This search looks for the biaxial strain in the (0001) plane at which LiCd5O3F5 (R3m) has a density of 5.678 g/cm³, within 0.005 g/cm³. Each run uses PBEsol in VASP. Runs are available only at -1, -0.5, 0, +0.5 and +1 %.

Starting at −1 %, the calculation gives 5.705 g/cm³. The last result was too high. The next setting was chosen on the side indicated by a known effect. That effect is that stretching a crystal usually lowers its density. With 0 %, the value is 5.655 g/cm³. A straight line through the last two results meets the target near −0.46 %. The run at −0.5 % gives 5.680 g/cm³. The search finished after three runs. The last result is within the tolerance.